We seek a crystal among 14 crystals that contain antimony with an effective electron mass of 2.053 mₑ, within 0.020 mₑ. The effective electron mass is computed for one candidate at a time. The calculations use PBEsol in CP2K 2026.2. From earlier calculations we have the following minimum direct gaps.

| candidate | minimum direct gap (eV) |
|---|---|
| CsSb (P2_1/c) | 0.525 |
| Al2InSbAs2 (Cm) | 0.573 |
| Ca6SbPCl6 (P4/mmm) | 1.842 |
| Al4Sb3As (P-43m) | 0.769 |
| K3SbO3 (I-43m) | 2.986 |
| Cd2Sb2O7 (C2/m) | 1.043 |
| AlGa4Sb5 (I-4) | 0.327 |
| Al4SbAs3 (P-43m) | 0.672 |
| Pb2SbCl (P3m1) | 0.697 |
| Al3Ga2InSb6 (Cm) | 0.406 |
| Al4GaSb5 (I-4) | 1.009 |
| Ca2TaSbO6 (I4/m) | 1.809 |
| NaSbO3 (Cmcm) | 0.905 |
| Al4SbAs3 (I-42m) | 1.035 |

Earlier results for crystals that contain antimony show a pattern. Those with a larger minimum direct gap mostly have a larger effective electron mass. This guides the choice.

Ca2TaSbO6 is calculated first. Its effective electron mass is 0.549 mₑ. The value falls short of the target. We pick a larger minimum direct gap. K3SbO3 has 2.986 eV and yields 2.057 mₑ. This crystal meets the target of 2.053 mₑ. The search stops here.